Calculations with PBEsol in Quantum ESPRESSO serve to find the pressure that brings the elastic constant C12 of Na2O (antifluorite) to 29.65 GPa, to within 1.00 GPa. Calculations are available only at 0, 2.5, 5 and 7.5 GPa, so the answer must be chosen from these settings.

In the first run, at 5 GPa, the value obtained is 39.08 GPa.

The result lies above the target, but one run cannot tell which way the setting should move. A run at 0 GPa gives 19.32 GPa.

A linear estimate places the target at about 2.6 GPa. At 2.5 GPa, the nearest available setting, the result is 29.29 GPa.

This meets the target of 29.65 GPa within the tolerance, and no further runs are needed.